Here the pressure is varied until the calculated density of Li2Te (antifluorite) lies within 0.010 g/cm³ of 3.499 g/cm³. All runs use r2SCAN in GPAW 26.7.0. The available settings are 0, 0.5, 1 and 2 GPa, and runs at any other setting are not possible.

Starting at 0 GPa, the workflow obtains 3.376 g/cm³. The latest result is too low. The next setting is taken from the side indicated by the fact that pressure raises the density, so the search proceeds to 0.5 GPa, where the value is 3.438 g/cm³. Drawing a straight line through the two most recent results puts the target near 0.99 GPa, so the next run uses the closest available setting, 1 GPa, and obtains 3.496 g/cm³. This meets the target within the allowed tolerance, and the search ends with three runs in total.